At which biaxial strain in the (001) plane does the mean nearest-neighbour distance of W2MoSi6 (C222) come to 2.5416 Å within 0.0007 Å? This was determined from a series of MACE-MPA-0 calculations performed with MACE. Runs are available at -0.75, 0, +0.75 and +1.5 % and at no other settings.

The initial setting of -0.75 % results in 2.5519 Å. Since the first run was made at an extreme setting and the value obtained was too high, the remaining settings all lie on one side. Of these, +0.75 % is the next, and it gives 2.5413 Å. This lies within the tolerance, and the search ends here. An interpolation of the results places the exact target of 2.5416 Å at about +0.708 %.